# Searching crystals that contain lutetium for a chosen band gap

This example searches 15 crystals that contain lutetium for a band gap of 3.4 eV, within 0.2 eV. Using VASP 6.6.1 with r2SCAN+rVV10, we calculate the candidates one by one. These calculations start from structures that had been relaxed with PBEsol, not with the method used for the values themselves. Each candidate's mean atomic mass is known in advance. The values are as follows.

```
candidate    structure  mean atomic mass (u)
LuScGa2O6        P-3m1                 45.54
LaLuFe4          F-43m                 89.54
LuScAl2O6       P4/mmm                 36.99
Lu2SeO2          P-3m1                 92.18
LuNbO4        I4_1/amd                 55.31
LaLuMgO4          I4mm                 57.45
LuGa2BiO6        P-3m1                 61.94
Lu2O3            P-3m1                 79.59
LuAsO4        I4_1/amd                 52.31
Lu3YMg2             C2                110.40
LuAlO3             R3c                 49.99
LuYAl2O6          P3m1                 41.38
LuFe2      cubic Laves                 95.55
Lu2Mg              R32                124.75
LuAl3C3       P6_3/mmc                 41.71
```

Since earlier results for crystals that contain lutetium show that a higher mean atomic mass mostly goes with a smaller band gap, we can use the mean atomic mass to guide the choice.

The first candidate is LuFe2, with a band gap of 0.0 eV.

Below the target: a lower mean atomic mass is needed, and LuAlO3, at 49.99 u, gives 6.1 eV.

A straight line through the last two results puts the target at a mean atomic mass of about 70.16 u. Of the remaining candidates, LuGa2BiO6 comes nearest, with 61.94 u, and gives 2.0 eV.

A linear estimate from the two most recent results suggests a mean atomic mass of roughly 57.86 u. The closest candidate left is LaLuMgO4, at 57.45 u, which yields 3.4 eV.

This matches the target within the tolerance, so this crystal is the one we were looking for.